Screening crystals that contain palladium by volume per atom

Which of 12 crystals that contain palladium has a volume per atom of 11.8 Å³, within 0.3 Å³? We calculate the volume per atom for one candidate at a time with PET-OMat-S in UPET.

The mean atomic mass needs no new calculation. The values for all candidates are these:

| candidate | structure | mean atomic mass (u) |
|---|---|---|
| Zr2Pd | I4/mmm | 96.3 |
| VPd2Pb | Heusler | 117.7 |
| Co3Ni2Pd2 | R3m | 72.4 |
| MnPd | R-3m | 80.7 |
| Fe2Co6Ni6PdPt | I-42m | 69.9 |
| MnCoPdPt5 | Pmm2 | 149.5 |
| FeCoPdRh | Pmmm | 81.0 |
| CoNi2Pd | I-4m2 | 70.7 |
| PdSe | P4_2/mmc | 92.7 |
| Ba6Pd5O15 | R32 | 61.4 |
| MnFe2Ni3Pd2 | Pmm2 | 69.4 |
| CoPd | Fd-3m | 82.7 |

Previous results for crystals that contain palladium point to a simple trend, in which those with a higher mean atomic mass mostly also have a larger volume per atom. The choice of candidates follows this trend.

For the first candidate, FeCoPdRh, the calculation gives 13.3 Å³. To bring the result down, we choose Fe2Co6Ni6PdPt, whose mean atomic mass is lower at 69.9 u. The calculation gives 11.6 Å³. This is the crystal we were looking for, and the search ends here.